Setting the band gap of AlInAsP (R3m) by varying the biaxial strain in the (0001) plane

At which biaxial strain in the (0001) plane does the band gap of AlInAsP (R3m) reach 0.809 eV, within 0.005 eV? Runs with PBE in FLEUR answer this. The structures used here had earlier been relaxed with PBEsol. The available settings are 0, +1, +2 and +3 %. No other setting can be run.

First, 0 %: the run gives 0.825 eV.

The first run used the setting at one end of the range, and its result was too high. Only settings on one side remain, so the next run used +1 %, which gave 0.806 eV.

This is within the tolerance. The search is complete after two runs.

Exactly 0.809 eV would fall near +0.84 %, interpolated from the runs.